Log: mean nearest-neighbour distance of Al2GaInO6 (R3) as a function of biaxial strain in the (0001) plane

Question for this entry: at which biaxial strain in the (0001) plane does the mean nearest-neighbour distance of Al2GaInO6 (R3) come to 1.944 Å (within 0.002 Å)? I answer it with PBE runs in VASP. I can only run the calculations at 0, +1, +2 and +3 %.

At +3 % the result is 1.960 Å.

The current value is too high, and stretching a crystal usually moves its atoms apart. That points me to +1 %, which came out at 1.937 Å.

The last two runs, joined by a straight line, point to about +1.6 %. The closest I can take is +2 %, which gives 1.949 Å.

Neither +1 % nor +2 % gets within tolerance of the target, although 1.944 Å lies between their results and they are adjacent settings. I note +2 % as the closest, with 1.949 Å. A straight line through both results crosses 1.944 Å at about +1.6 %.